## GeSnO4 (Cmmm): adjusting biaxial strain in the (010) plane to reach a given density

For GeSnO4 (Cmmm) I look for the biaxial strain in the (010) plane that brings the density to 6.32 g/cm³ within 0.03 g/cm³. The runs are CHGNet 0.3.0 calculations done in the chgnet package. Calculations can be done at -3, -1.5, 0, +1.5 and +3 % and at no other settings.

The first run, at +3 %, gives 6.03 g/cm³.
Because stretching a crystal usually lowers its density, a value that is too low tells me which side to search. I choose +1.5 % and obtain 6.18 g/cm³.
A linear estimate from the last two runs puts the target near +0.1 %. I run at 0 %, the closest available setting, and get 6.33 g/cm³.
The result falls inside the tolerance, and I stop the search at this point.